Finding the share of Mg replaced by Be that gives MgC2 (rutile) a chosen band gap

The task is to find the share of Mg replaced by Be at which MgC2 (rutile) has a band gap of 2.679 eV, within 0.050 eV. Calculations with r2SCAN+rVV10, run in the unnamed plane-wave code, provide the answer. The available runs cover 0, 25, 50, 75 and 100 % and nothing in between.

The search opens at 75 %, where the result is 2.099 eV. The value is below the target. One point gives no direction, so we try 100 % next and get 1.909 eV. That was the wrong direction, so the next run is at 50 %, on the other side. It gives 2.348 eV. The result is closer, but not yet at the target, so we continue to 25 % and get 2.649 eV. That meets the target: at 25 %, the value is 2.649 eV, after four runs in all.